Question: which of 12 crystals of three elements has a Debye temperature of 376.9 K, within 10.0 K? The Debye temperature is calculated for one candidate at a time with MACE-MPA-0+D3(BJ) in MACE.

For each candidate, the volume per atom is already known from earlier calculations:

| candidate | volume per atom (Å³) |
|---|---|
| CaBeO4 (P2_1/c) | 9.6 |
| SrLi4N2 (I4_1/amd) | 13.2 |
| HfGeO4 (P2_12_12) | 10.7 |
| SiPbO3 (Cmcm) | 11.4 |
| In3AsP2 (P6_3mc) | 26.8 |
| HfGeO4 (Cmmm) | 11.0 |
| AuSbO4 (C2/c) | 16.9 |
| Lu3YO6 (R3) | 13.6 |
| B6Sb5N (P31m) | 15.7 |
| ZrGeO4 (P4/nbm) | 10.6 |
| Mg2TeSe (R-3m) | 22.5 |
| In4PN3 (P-43m) | 17.6 |

Within crystals of three elements, the volume per atom and the Debye temperature have tended to move in opposite directions: those with a larger volume per atom mostly have a lower Debye temperature. This informs the choice.

Starting with In4PN3 gives a Debye temperature of 309.6 K. With the result too low, the search moves to Lu3YO6, whose volume per atom is 13.6 Å³, a smaller value. It yields 412.5 K. Linear estimate from the last two results: a volume per atom of about 15.0 Å³. The closest candidate left is B6Sb5N, at 15.7 Å³, which yields 370.0 K. That matches the target of 376.9 K, and the search ends after three runs.